**Setting the Young's modulus of SiC (P3m1) by means of biaxial strain in the (0001) plane**

This section looks for the biaxial strain in the (0001) plane that gives SiC (P3m1) a Young's modulus of 404 GPa, within 2 GPa. All runs use PBEsol in Quantum ESPRESSO 7.5. Calculations are available only at -1.5, -0.75, 0, +0.75 and +1.5 %.

The first run is at 0 %. It gives 395 GPa.

The result is too low. A single run cannot show the direction. The next run is at -0.75 %, and it gives 403 GPa. This is within the tolerance. The search ends here.